### Searching crystals that contain selenium for a given formation energy

We seek, among 13 crystals that contain selenium, a crystal whose formation energy is -1.0027 eV/atom, to within 0.0400 eV/atom. Candidates are calculated one after another with PET-MAD-S 1.6 in UPET. We know the mean atomic mass of all candidates beforehand. It is given in the table.

```
candidate           mean atomic mass (u)
K4Se3S3 (P1)                          49
Cd6Te2Se3S (C2/m)                    100
Sn2SeS (Pmn2_1)                       87
Hg3Te2Se (P-3m1)                     156
MgAg2GeSe4 (I-4)                      79
CdHgSn3Se5 (Cm)                      106
GeSnTeSe (Pmm2)                       99
NaAuSe (P6_3/mmc)                    100
Mg5Se2S3 (R3m)                        38
Zn2Hg2Te2SeS (Pm)                    112
Zn4CdSeS4 (R3m)                       58
Pb2SeS (Pmm2)                        131
Mg3Zn2CdSe3S3 (Cm)                    54
```

In earlier results for crystals that contain selenium, the mean atomic mass and the formation energy mostly rise together, so a higher mean atomic mass points to a higher formation energy. This rule informs the choice. The first candidate is Hg3Te2Se. Its formation energy comes out as -0.0703 eV/atom. Too high a result points to a crystal with a lower mean atomic mass. The choice is MgAg2GeSe4, with 79 u. It yields -0.5482 eV/atom. Since the value is too high, the next candidate should have a lower mean atomic mass. For Mg5Se2S3 (38 u), the result is -1.5859 eV/atom. The straight line through the previous two results points to a mean atomic mass of about 61 u. The nearest candidate left is Zn4CdSeS4, whose mean atomic mass is 58 u. The result is -0.9329 eV/atom. The last two results define a straight line. It reaches the target at a mean atomic mass of roughly 56 u, so Mg3Zn2CdSe3S3, at 54 u, is next. Its value is -1.1959 eV/atom. The rule that guided the search, together with the results obtained, points to a mean atomic mass between 54 u and 58 u. No candidate that remains untried has a mean atomic mass in this range. The search therefore ends here without a result. Of the crystals computed, Zn4CdSeS4 came closest, with -0.9329 eV/atom.